The task is to find which of 8 crystals of space group P3m1 that contain oxygen has an effective electron mass of 1.14 mₑ, within 0.04 mₑ. The effective electron mass is calculated for one candidate at a time with PBE in GPAW. The crystal structures were relaxed beforehand with PBEsol, a different method from the one used for these values.

We start from the band gap of the candidates, taken from earlier calculations and collected in the table below.

| candidate | band gap (eV) |
|---|---|
| Mg4SiSnO8 | 3.0 |
| LaLuO3 | 4.1 |
| MgZn4CdO6 | 0.4 |
| La2LuYO6 | 4.1 |
| Mg4SiGeO8 | 4.0 |
| LaScO3 | 3.6 |
| MgZn3O4 | 1.2 |
| MgZnCd2O4 | 0.4 |

In earlier results for crystals of space group P3m1 that contain oxygen, the effective electron mass has mostly been larger where the band gap is larger, so the band gap serves as a guide for picking candidates. The first candidate is MgZn3O4, and its effective electron mass comes out as 0.21 mₑ. Too low, so we choose a larger band gap. The next candidate is LaLuO3 (4.1 eV), which gives 1.17 mₑ. Its result is within the tolerance, so the search stops here with this crystal as the answer.